# Locating a target mean nearest-neighbour distance among crystals that contain sulfur

The search is for a crystal among 12 crystals that contain sulfur whose mean nearest-neighbour distance is 2.4119 Å, within 0.0300 Å. Candidates are calculated one at a time with PET-OMat-S in UPET.

The search can draw on the mean atomic mass of each candidate, already known and given in the table below.

```
candidate,mean atomic mass (u)
Ni2TeCS2 (P2_1),53.52
Zn3BeS4 (P3m1),41.67
InTl3S4 (I422),107.03
Ca2ZrSnS6 (P2_1/c),48.25
Pb2TeS (P4/mmm),143.51
Al2GaInS6 (R3),43.09
Rb4MoSe3S (R3m),78.53
Zn2CdS3 (I-4m2),56.56
AlTlSeS (R3m),85.60
Cd5Te2Se2S (Cm),100.73
La2SO2 (P-3m1),68.38
SiGeSnS6 (Cc),45.75
```

The choice of candidates rests on earlier results for crystals that contain sulfur: in these, a higher mean atomic mass usually comes with a larger mean nearest-neighbour distance.

1. The calculation for the first candidate, La2SO2, yields 2.5482 Å.
2. Too high a result calls for a lower mean atomic mass. The choice falls on Ni2TeCS2, whose mean atomic mass is 53.52 u, and it gives 2.0211 Å.
3. The last two results, joined by a straight line, point to a mean atomic mass of about 64.54 u. The next candidate is Zn2CdS3, whose mean atomic mass of 56.56 u comes closest, and it gives 2.4009 Å.

With this result the search is complete after three runs, and this crystal is the one sought.